Using VASP with PBE0, we locate the share of O replaced by N at which ZnSiO3 (R3m) reaches a gap between filled and empty levels of 4.80 eV to within 0.10 eV. The crystal structures come from a prior relaxation with HSE06. The available settings are limited to 0, 4.76, 8.33 and 16.67 %.

The first run, at 4.76 %, gives 3.59 eV. The result lies below the target, so we probe 16.67 % to see which way the value moves. This run gives 2.38 eV.

The change goes the wrong way, so the next run uses 0 %, on the other side, and gives 4.77 eV. This value is within the tolerance, which ends the search.